Here's the question: at which strain along [010] under uniaxial stress does the volume per atom of ZnHgS2 (Cm) reach 22.769 Å³, to within 0.020 Å³? We answer it with r2SCAN calculations in VASP. The runs available to us cover -3, -1.5, 0, +1.5 and +3 %, and nothing in between.

At -1.5 %, the first calculation comes out at 22.523 Å³. With the value too low, and given that stretching a crystal usually gives it more volume, the next setting to try is +1.5 %. It gives 22.763 Å³. Close enough to 22.769 Å³, and the search ends after two runs.